To identify a crystal with a shear modulus of 40.0 GPa (tolerance 3.0 GPa) among 8 crystals of space group P4/nmm, candidates were calculated sequentially with PBE in CP2K.

Values of mean nearest-neighbour distance for each candidate, from earlier calculations, are listed below.

| candidate | mean nearest-neighbour distance (Å) |
|---|---|
| WSiAs | 2.5786 |
| NaSnSb | 3.1153 |
| LaAgBiSb | 3.1110 |
| SrCaH4 | 2.4446 |
| WO3 | 1.8244 |
| CdPtPb | 2.8756 |
| ZrSeO | 2.4492 |
| ZrSiSe | 2.7053 |

For crystals of space group P4/nmm, earlier results indicate that a larger mean nearest-neighbour distance mostly goes with a lower shear modulus. The next candidate is chosen on this basis.

CdPtPb is calculated first and gives 16.0 GPa.

Too low. Moving to a smaller mean nearest-neighbour distance, the next run is WSiAs (mean nearest-neighbour distance 2.5786 Å), with a result of 81.8 GPa.

The linear estimate is a mean nearest-neighbour distance of about 2.7673 Å. Among the candidates not yet calculated, ZrSiSe is closest with 2.7053 Å. It gives 53.8 GPa.

Search status: closed, no match. Expected mean nearest-neighbour distance of the wanted crystal: 2.7053 Å to 2.8756 Å, as inferred from the completed runs and the search rule. Untried candidates in this interval: none. Closest result: ZrSiSe, with 53.8 GPa.